Aim: find the share of Ni replaced by Pt at which AlNi (CsCl type) has a Young's modulus of 152.0 GPa, within 5.0 GPa, using PBEsol in VASP. The only available settings are 0, 25, 50 and 75 %.

The first run, at 25 %, gives 180.9 GPa. That is too high, and one run does not show which way to go, so a second run follows at 75 %: 122.5 GPa. Drawing a straight line through the last two results puts the target near 50 %. The closest available setting is 50 %, which gives 153.9 GPa. This meets the target of 152.0 GPa within tolerance, and no further runs are needed.